# Which of the crystals of space group P3m1 has the wanted bulk modulus

We look for a crystal among 14 crystals of space group P3m1 with a bulk modulus of 165 GPa, to within 6 GPa. Each candidate is calculated separately, using MACE-MPA-0 in MACE.

We start from the volume per atom of the candidates, taken from earlier calculations and collected in the table below.

| candidate | volume per atom (Å³) |
|---|---|
| W3MoB8 | 9.3 |
| Al6AsP2N3 | 15.5 |
| GaAlN2 | 11.2 |
| Al2GaB3As6 | 18.6 |
| Ni2Ru5Si2Ge2 | 13.7 |
| VAlC2 | 11.1 |
| GaBPN | 12.2 |
| Ba2SrTi3O9 | 13.1 |
| AlIn2As2P | 26.4 |
| Ti2NbSiC4 | 12.9 |
| Al3AsP2 | 21.5 |
| Si3Ge2Sn2C3 | 17.1 |
| Co7Ag2Sn3 | 14.6 |
| ScAgSO | 18.5 |

To choose the next candidate, the workflow relies on earlier results for crystals of space group P3m1: in these, a larger volume per atom mostly comes with a lower bulk modulus.

We start with Al2GaB3As6, which gives 75 GPa. The result is below the target. We move to a crystal with a smaller volume per atom, Ba2SrTi3O9 at 13.1 Å³, and obtain 112 GPa. The target lies above this result, so the search continues with W3MoB8, which has a smaller volume per atom of 9.3 Å³. It yields 333 GPa. The linear estimate from the last two results is a volume per atom of about 12.2 Å³. We take GaBPN, the nearest candidate left with 12.2 Å³, and obtain 104 GPa. From a straight line through the last two points, the target should lie near a volume per atom of 11.4 Å³. Among the remaining candidates, GaAlN2 (11.2 Å³) is closest, and it yields 169 GPa. That settles it after five runs: this crystal is the one we were looking for.